### Reaching a target density in AlN (wurtzite) by varying the biaxial strain in the (10-10) plane

To find the biaxial strain in the (10-10) plane at which AlN (wurtzite) has a density of 3.294 g/cm³, within 0.010 g/cm³, a series of PET-OMat-S+D3(BJ) calculations was run in UPET. Only the settings -3.6, -2.4, -1.2 and 0 % were available for the runs.

At 0 %, the first calculation gives a value of 3.271 g/cm³. At this point the result is too low. It is known that stretching a crystal usually lowers its density. This points the search toward −2.4 %, where the value is 3.382 g/cm³. The runs at −2.4 % and 0 % lie on either side of the target, so −1.2 % is calculated next. This gives 3.327 g/cm³. Both neighbouring settings, −1.2 % and 0 %, miss the tolerance, although the target of 3.294 g/cm³ lies between their results. The search therefore reports 0 % as the closest, with 3.271 g/cm³. Interpolating linearly between the two results gives an estimate of about −0.5 %.